HgO (Pnma): determination of the biaxial strain in the (001) plane that yields a specified volume per atom

Calculations with HSE06+D3 in VASP were used to establish at which biaxial strain in the (001) plane the volume per atom of HgO (Pnma) comes to 16.89 Å³, with a tolerance of 0.04 Å³. Of all conceivable settings, runs are possible only at -2, -1, 0, +1 and +2 %.

At 0 %, the first calculation yielded 17.22 Å³.

It is known that stretching a crystal usually gives it more volume. Because the current value is too high, -2 % was chosen next, and it yielded 16.87 Å³.

This lies within the tolerance, and the search was completed.

Interpolation between the runs indicates that exactly 16.89 Å³ would be reached at about -1.89 %.